### Screening crystals of space group R-3m by elastic constant C44

Which of 10 crystals of space group R-3m has an elastic constant C44 of 101.57 GPa, within 4.00 GPa? To answer this, we calculated the elastic constant C44 of the candidates one at a time, with MACE-MPA-0+D3(BJ) in MACE. The volume per atom of each candidate is known from earlier calculations and is listed in the table below.

```
candidate	volume per atom (Å³)
Bi2Se3	28.29
Pb4BiSb3O14	14.51
Sc3In2N5	11.73
GaCuS2	18.83
Bi2Te3	33.88
YSc2In2N5	12.38
Y2Sc2AlN5	11.87
Bi2S3	25.83
InCuO2	14.04
Bi3SbSe6	27.79
```

For crystals of space group R-3m, previous results indicate that the elastic constant C44 tends to be lower where the volume per atom is larger, and the choice of the next candidate followed this trend.

The first candidate was Bi2S3, whose elastic constant C44 came out as 16.31 GPa.

Since the value lay below the target, the next candidate was Sc3In2N5, which has a smaller volume per atom of 11.73 Å³, and its calculation returned 101.70 GPa.

This is the crystal that was sought, so the search ended here after two runs.